Finding the biaxial strain in the (0001) plane that gives Sb8TeSe3 (P3m1) the wanted density

We seek the biaxial strain in the (0001) plane at which Sb8TeSe3 (P3m1) attains a density of 6.243 g/cm³ to within 0.008 g/cm³, determining it through PBE calculations in CP2K. Because runs can be performed only at -3.6, -2.4, -1.2 and 0 %, the discussion that follows is confined to these settings.

The search begins at -1.2 %, where the result is 6.137 g/cm³. The result so far was too low, and since stretching a crystal usually lowers its density, the next run used -2.4 %, which gave 6.190 g/cm³.

On a linear estimate the target lies at about -3.6 %, and at -3.6 %, the nearest setting available, one obtains 6.246 g/cm³. This lies within the tolerance, and the search ended there.